We look for the strain along [11-20] under uniaxial stress at which MgZn2O3 (P3m1) has a maximum zone-centre phonon frequency without LO shift of 635 cm⁻¹. A deviation of up to 1 cm⁻¹ is accepted. The calculations use r2SCAN in the unnamed code. The available settings are limited to -1.2, 0, +1.2 and +2.4 %.

A first calculation at 0 % yields 632 cm⁻¹. The first value lies below the target. One run cannot tell which way to move. A second run at +1.2 % gives 628 cm⁻¹.

By a linear estimate, the target lies at about -0.9 %. We take the nearest available setting, -1.2 %. The result is 635 cm⁻¹. That meets the target of 635 cm⁻¹. No further runs are needed.